### Picking out one of the crystals of space group Pmm2 by its mean nearest-neighbour distance

Which of these 12 crystals of space group Pmm2 has a mean nearest-neighbour distance of 2.5624 Å, within 0.0200 Å? We find out by calculating mean nearest-neighbour distance for one candidate after another with LDA in GPAW.

We start from the mean atomic mass of each candidate, which is already known:

```
candidate     mean atomic mass (u)
NbAgIrMo                     122.2
Al3InP3N                      37.8
TiAgIrMo                     111.0
AlInSbP                       73.6
PbSnS2                        97.5
Ga2In2SbAs2P                  84.0
GaB3P2N2                      24.0
Nb3AlPtMo3                    98.6
Si2GeSn                       61.9
Co2CuAg                       72.3
TiVGe2                        61.0
ZrTaGe2                      104.4
```

Earlier results for crystals of space group Pmm2 show that those with a higher mean atomic mass mostly have a larger mean nearest-neighbour distance. We can use that to guide the choice. We start with Si2GeSn, and its mean nearest-neighbour distance comes out at 2.4310 Å. Since the result is below the target, we pick AlInSbP with its higher mean atomic mass of 73.6 u. That gives 2.4971 Å. A straight line through the last two results puts the target at a mean atomic mass of about 85.2 u. The closest remaining candidate is Ga2In2SbAs2P, at 84.0 u, and it gives 2.4835 Å. So Ga2In2SbAs2P took us further from the target, even though mean atomic mass said otherwise. Mean atomic mass is only a rough guide, and the search continues. Since the result is below the target, we pick Nb3AlPtMo3 with its higher mean atomic mass of 98.6 u. That gives 2.5585 Å. This one meets the target of 2.5624 Å within the tolerance, which makes it the crystal we were after.